I want to find the pressure at which the density of FeB4 (Pnnm) reaches 4.646 g/cm³, within 0.008 g/cm³, using r2SCAN calculations in VASP. I can only run the calculations at 0, 2.5, 5, 7.5 and 10 GPa.

I started at 0 GPa and got 4.624 g/cm³. Result is too low. From physics, pressure raises the density. Next I ran 2.5 GPa, and it gave 4.665 g/cm³. I have to stop without a match. The target of 4.646 g/cm³ falls between the results for 0 GPa and 2.5 GPa, and no setting lies between those two. Neither result is close enough. 2.5 GPa comes nearest, at 4.665 g/cm³. Interpolating linearly, the target would be reached at about 1.3 GPa.